Biaxial strain in the (111) plane as a means of setting the density of states near the Fermi level of Fe3Ni (Cu3Au type)

The aim is to find the biaxial strain in the (111) plane at which Fe3Ni (Cu3Au type) has a density of states near the Fermi level of 1.443 states/eV per atom, to within 0.004 states/eV per atom. Calculations were carried out with PBE in GPAW. Before these calculations, all structures were relaxed with PBEsol. Calculations are available only at -3.6, -2.4, -1.2 and 0 %.

The value obtained at 0 %, the starting point, is 1.357 states/eV per atom. The value from the first run, taken at an end of the range, was too low. Since the search cannot go further in that direction, it proceeds to -1.2 %, where the value is 1.400 states/eV per atom. A linear estimate from the last two results places the target near -2.4 %, so the next run is made at -2.4 %, yielding 1.431 states/eV per atom. The previous step approached the target without reaching it. A run further along, at -3.6 %, gives 1.444 states/eV per atom. This result is close enough to the target, within the stated tolerance, and the search ends at this point.